# Search among crystals that contain oxygen for a target density

This section searches 10 crystals that contain oxygen for a density of 6.80 g/cm³, within 0.10 g/cm³. Each candidate is calculated in turn with SevenNet-0 in SevenNet.

For every candidate, the mean atomic mass is already known. It is given in the table below.

```
candidate           mean atomic mass (u)
Ba2HfTiO6 (P4mm)                   59.70
La2LuScO6 (Pm)                     59.37
TiNbO4 (Cmmm)                      34.13
HfSi2SnO8 (I-4)                    40.11
LuScO3 (Pnma)                      53.58
CuCrO2 (C2/m)                      36.88
Ca2ZrHfO6 (I4/m)                   44.59
LiZr2GaO6 (P4/mmm)                 35.51
Ca2Ti2SO5 (Amm2)                   28.79
Zr2TaRuO8 (Imm2)                   49.37
```

The choice of candidates is guided by earlier results. For crystals that contain oxygen, those with a higher mean atomic mass mostly have a higher density.

CuCrO2 is calculated first. It gives 5.33 g/cm³. This result is too low. A crystal with a higher mean atomic mass is therefore next. This is Zr2TaRuO8, with a mean atomic mass of 49.37 u. It gives 6.58 g/cm³. By a straight line through the last two points, the target lies near a mean atomic mass of 51.57 u. Of the candidates left, LuScO3 is closest, with 53.58 u. It yields 7.35 g/cm³. The search ends without a match. The results so far place the wanted mean atomic mass between 49.37 u and 53.58 u. None of the untried candidates has a mean atomic mass in that range. The closest result is that of Zr2TaRuO8, at 6.58 g/cm³. The search used three runs in total.